We sought the share of In replaced by Ga at which the mean nearest-neighbour distance of AlIn4As3P2 (Cm) reaches 2.4370 Å, within 0.0060 Å, using PBEsol calculations in VASP 6.6.1. No setting other than 0, 25, 50, 75 and 100 % is accessible to the calculations.

The initial run at 0 % resulted in 2.5127 Å. The search began at an extreme setting. That run gave a value above the target. All remaining candidates therefore lie on one side. The next run, at 50 %, gives 2.4366 Å. This lies within the tolerance of the target value. No further runs are needed.